# A search among crystals of space group P-3m1 for a chosen band gap

I searched 9 crystals of space group P-3m1 for a band gap of 0.705 eV, allowing 0.060 eV. The calculations were made with PBEsol+D3(BJ) in GPAW, one candidate after another. As a starting point, here are the mean nearest-neighbour distances of the candidates from earlier calculations.

| candidate | mean nearest-neighbour distance (Å) |
|---|---|
| CaZn2P2 | 2.48 |
| BaSr2Hg3 | 3.34 |
| InAg2Au | 2.84 |
| CaMg2As2 | 2.69 |
| Ga2SeS | 2.39 |
| Ga3Cu2 | 2.44 |
| BS | 1.81 |
| BSe | 1.87 |
| SrAl2GaSi | 2.65 |

In earlier results for crystals of space group P-3m1, the mean nearest-neighbour distances and band gaps mostly move in opposite directions, a larger mean nearest-neighbour distance going with a smaller band gap. I used this when choosing among the candidates. Starting with BS, I obtained a band gap of 1.647 eV. As the value was too high, I moved to CaZn2P2, whose mean nearest-neighbour distance of 2.48 Å is larger. It gave 0.688 eV. This is the crystal I was looking for, so the search ends here.